The share of In replaced by Ga that gives In8Se5S3 (single layer) a chosen electron affinity

This entry records a search for the share of In replaced by Ga at which In8Se5S3 (single layer) attains an electron affinity of 4.24 eV to within 0.02 eV, using HSE03 in VASP 6.6.1. All structures were first relaxed with PBE, and the properties were then calculated on those geometries. For this question the available runs cover 0, 25, 50 and 87.5 % only.

The first run, at 50 %, gives 4.19 eV. That falls short of the target, but one run alone does not reveal the direction to take. A second run at 87.5 % yields 3.89 eV. This went the wrong way. At 25 %, on the other side, the result is 4.24 eV. The result lies within the allowed deviation from the target, so the search ends after three runs.